I looked for the biaxial strain in the (0001) plane at which the density of W3MoS8 (P-6m2) reaches 7.256 g/cm³, within 0.030 g/cm³, by calculating it with PET-OMAD-S+D3(BJ) in UPET. Only 0, +1.5, +3 and +4.5 % can be used as settings.

The first run, at +1.5 %, gives 7.415 g/cm³. At this point the result was too high. It is known that stretching a crystal usually lowers its density, so the next run used +3 % and gave 7.244 g/cm³.

The value is within the tolerance, so the search was complete after two runs. Interpolated between the calculated points, the setting for exactly 7.256 g/cm³ is roughly +2.89 %.